The Fermi velocity of WMoN2 (P-3m1) depends on the biaxial strain in the (0001) plane. We look for the setting that gives 6.859 ×10⁵ m/s, within 0.030 ×10⁵ m/s. Each run uses PBE in GPAW 26.7.0. We can run the calculation only at 0, +1, +2 and +3 %.

We begin with 0 %. This gives 7.150 ×10⁵ m/s. The first run used a setting at one end of the range and gave a value that is too high. Only settings on one side remain. The next run therefore uses +1 %, which gives 7.062 ×10⁵ m/s. The linear estimate from the last two runs is about +3.3 %. The nearest setting we can use is +3 %. The result is 6.765 ×10⁵ m/s. We draw a straight line through the last two results. It hits the target near +2.4 %. We run at +2 %, the closest setting, and get 6.927 ×10⁵ m/s. No setting meets the target of 6.859 ×10⁵ m/s. The settings +2 % and +3 % are neighbours, and the target lies between their results. Neither result falls within the tolerance. The closest is +2 %, with 6.927 ×10⁵ m/s. A straight line between the two results reaches 6.859 ×10⁵ m/s at about +2.4 %.